# Finding a crystal with a target ionisation energy among films that contain selenium

Among 11 films that contain selenium, we look for one whose ionisation energy comes to 5.4 eV, with a tolerance of 0.1 eV. We compute the ionisation energy candidate by candidate, using AM05 in SIESTA 5.4.2. The crystal structures come from an earlier relaxation with PBE. The table below lists the band gap for each candidate, taken from earlier calculations.

```
candidate        crystal structure    film  band gap (eV)
Li3LaSeC(11-20)               P3m1  10.1 Å           1.23
Mg4CdSe5(11-20)                R3m   8.5 Å           2.42
ZnSe(110)              zinc blende  12.2 Å           1.85
InCuSe2(110)                 I-42d   4.2 Å           1.36
Mg5TeSe3S(100)                Imm2   4.3 Å           2.80
Pb5SeS4(100)                  Immm   4.3 Å           1.70
GaSe(11-20)              NiAs type   7.7 Å           0.78
Cd4SeS3(11-20)                P3m1  10.6 Å           1.73
MgCdSe2(11-20)                P3m1   4.3 Å           2.85
GaAgSe2(110)                 I-42d   8.6 Å           1.39
Zn4HgTeSe4(100)               Imm2   6.3 Å           1.51
```

The choice follows a trend from earlier results. In films that contain selenium, the ionisation energy is mostly higher when the band gap is larger.

We start with InCuSe2(110), whose ionisation energy comes out at 5.2 eV. The value falls short of the target. We therefore try Zn4HgTeSe4(100), which has a larger band gap of 1.51 eV, and obtain 5.4 eV. The search stops here, after two runs, because this crystal meets the target closely enough.